We are looking for an ionisation energy of 5.6 eV, within 0.2 eV, among 12 films with (100) faces. The ionisation energy is calculated for one crystal at a time, with HSE06@PBE in GPAW. Keep in mind that the geometries come from an earlier relaxation with PBE.

From earlier calculations we already know the band gap of every candidate:

```
candidate      crystal structure              film  band gap (eV)
HfSiO4(100)                I-4m2             3.7 Å           5.51
Si5Ge2C(100)                 I-4            13.2 Å           0.87
MgNb2O6(100)             P-42_1m             9.5 Å           5.03
SiGeO4(100)                   C2             4.2 Å           6.05
Li2SO4(100)               P2_1/c             8.1 Å           7.54
AlIn2N3(100)              Cmc2_1            10.3 Å           1.79
Si3Ge2(100)                 C2/m  11.4 Å, H-capped           1.72
SiO2(100)               P4_32_12             7.6 Å           7.37
GaAlP2(100)                P-4m2             5.8 Å           1.18
Si2Ge3Sn(100)             Pmn2_1   8.2 Å, H-capped           1.85
Al2GaAs3(100)              I-4m2             6.1 Å           0.96
SnO2(100)                   Pbcn             7.2 Å           2.69
```

Earlier results for films with (100) faces show that those with a larger band gap mostly have a higher ionisation energy. We use this to guide the choice. First up is SiO2(100), with a result of 9.4 eV. Since the result exceeds the target, the next candidate has a smaller band gap. This is SnO2(100) (2.69 eV), which gives 9.3 eV. That's above the target. Next is Si5Ge2C(100), whose band gap is smaller at 0.87 eV, and it gives 5.1 eV. Using a linear estimate through the last two points, we aim for a band gap of about 1.09 eV. That leads us to GaAlP2(100), with 1.18 eV, and the result is 6.0 eV. Too high a result points to a smaller band gap, and Al2GaAs3(100), at 0.96 eV, is calculated next, yielding 5.6 eV. So this crystal is the one we were looking for.